# Choosing among crystals that contain iridium to match a set formation energy

Using PBEsol in VASP 6.6.1, we look through 11 crystals that contain iridium one by one for a formation energy of -1.80 eV/atom, within 0.07 eV/atom.

We already have the mean atomic mass for all the candidates. It is given in the table below.

```
candidate           mean atomic mass (u)
TiIr3O8 (Cmmm)                        63
NbCo2Ir (P4/mmm)                     101
NiPdIr2Ge4 (Pm)                      105
Ti2PdIrSi4 (Pm)                       63
Rb4CuIrC4 (P-3m1)                     65
NbVIr2O8 (Imm2)                       55
TiCo3Ir3Mo (P-4m2)                   112
Ba2SrIrO6 (Fm-3m)                     65
Ti2AlCo2Ir (Amm2)                     72
Zn2AuIrGe2 (R3m)                     111
NiIrRu (I4mm)                        117
```

In earlier work on crystals that contain iridium, the formation energy has generally been higher where the mean atomic mass is higher, so we pick candidates with that in mind. For Zn2AuIrGe2, the first candidate, the calculated formation energy is -0.13 eV/atom. This is above the target, so we move to a crystal with a lower mean atomic mass, namely TiIr3O8 (63 u), which gives -1.42 eV/atom. Since the value is too high, a crystal with a lower mean atomic mass comes next. That is NbVIr2O8, at 55 u, and it yields -1.77 eV/atom. That matches the target of -1.80 eV/atom, and the search stops after three runs.